## Which of the crystals of two elements has the wanted minimum direct gap?

We have 9 crystals of two elements. We look for one with a minimum direct gap of 2.69 eV, within 0.10 eV. Each candidate is calculated separately with r2SCAN+D3(BJ), using GPAW. Structure relaxation was done earlier, with PBE. We start from the mean atomic mass, which is known for all candidates:

| candidate | mean atomic mass (u) |
|---|---|
| Ga2O3 (C2/m) | 37 |
| InP (R-3m) | 73 |
| AlSb (zinc blende) | 74 |
| SiC (wurtzite) | 20 |
| Si3N4 (Fd-3m) | 20 |
| SnO2 (R32) | 50 |
| ZnO (P4_2/mnm) | 41 |
| ZnS (P3m1) | 49 |
| Si3N4 (P6_3/m) | 20 |

Among crystals of two elements, a higher mean atomic mass mostly goes with a smaller minimum direct gap. This is known from earlier results, and it guides our choice.

1. Start with Si3N4 (Fd-3m). Its minimum direct gap is 3.98 eV.
2. This is too high. So we pick a crystal with a higher mean atomic mass: Ga2O3, with 37 u. It gives 2.65 eV.

This matches the target of 2.69 eV, so this crystal is the answer.